Finding the strain along a shortest lattice vector under uniaxial stress that gives B2PN (single layer) the minimum direct gap we want

The question was at which strain along a shortest lattice vector under uniaxial stress the minimum direct gap of B2PN (single layer) reaches 2.70 eV, within 0.03 eV. I answered it with HSE06 calculations in VASP 6.6.1. For the geometries, I used structures relaxed with PBE. The setup allows runs at -1.6, -0.8, 0, +0.8 and +1.6 %, but not at any other setting.

Starting at 0 %, the calculation gave 2.88 eV.

The value was above the target, so I added a run at +0.8 % to see the direction. That gave 3.03 eV.

Drawing a straight line through the last two results puts the target near -0.96 %, so I went to the closest setting, -0.8 %, and got 2.71 eV.

Since that falls inside the tolerance, no further runs were needed. In total it took three runs.